Among 11 films with (11-20) faces, one with a maximum atomic spin moment of 3.754 μB within 0.100 μB is the goal. We compute the maximum atomic spin moment candidate by candidate with PBE in VASP.

Previous calculations fix the mean nearest-neighbour distance of every candidate. The table below gathers these results.

| candidate | crystal structure | film | mean nearest-neighbour distance (Å) |
|---|---|---|---|
| Cr2SbAs(11-20) | P-6m2 | 7.6 Å | 2.539 |
| CoCu(11-20) | WC type | 6.2 Å | 2.392 |
| TiMnSb2(11-20) | P-3m1 | 4.0 Å | 2.713 |
| GdAgS2(11-20) | R3m | 4.4 Å | 2.495 |
| MgNiO2(11-20) | R-3m | 9.0 Å | 2.041 |
| MgFeB4(11-20) | P6/mmm | 9.0 Å | 1.914 |
| CoNiPd(11-20) | P3m1 | 3.9 Å | 2.404 |
| CoRh(11-20) | WC type | 5.3 Å | 2.469 |
| MnCdTe2(11-20) | P-3m1 | 8.5 Å | 2.873 |
| Ti2Mo3N5(11-20) | – | 7 Å, Ti at the surface | 2.095 |
| FeNiPt(11-20) | P3m1 | 6.7 Å | 2.464 |

For films with (11-20) faces, earlier results link a larger mean nearest-neighbour distance to a larger maximum atomic spin moment in most cases, and the search relies on this link.

A calculation for MnCdTe2(11-20), the first candidate, yields 4.283 μB. Since the value is too high, the search moves to TiMnSb2(11-20), whose mean nearest-neighbour distance is smaller at 2.713 Å. Its result is 3.778 μB. This crystal is the one the search looks for, so the search ends.